I look among 11 crystals that contain iridium for one with a density of states near the Fermi level of 0.34 states/eV per atom, within 0.05 states/eV per atom. Each candidate is calculated separately with PBE in SIESTA. The table below lists the mean nearest-neighbour distance of each candidate, taken from earlier calculations.

```
candidate,structure,mean nearest-neighbour distance (Å)
IrMo2,fluorite,2.6060
NiIrSi2,Pmn2_1,2.3700
NiCuIr2,I4/mmm,2.6182
PtIrGe2,Pmc2_1,2.5041
FeAuIr6,P4/mmm,2.6928
CrIr3,Cu3Au type,2.6980
Co2NiIr,P4/mmm,2.5163
PdIr3Ge4,Pm,2.5018
Mn3PtIrMo3,Pm,2.5690
Mn3Ir,P6_3/mmc,2.4612
NiIrSi2,Pmc2_1,2.3497
```

Among crystals that contain iridium, earlier results show that a larger mean nearest-neighbour distance mostly comes with a higher density of states near the Fermi level. So I use the mean nearest-neighbour distance to decide which candidate to try.

My first calculation is for FeAuIr6, which gives 1.26 states/eV per atom. This is too high, so I take a crystal with a smaller mean nearest-neighbour distance next: PdIr3Ge4, whose mean nearest-neighbour distance is 2.5018 Å. It gives 0.34 states/eV per atom. That fits 0.34 states/eV per atom within the tolerance, and the search ends after two runs.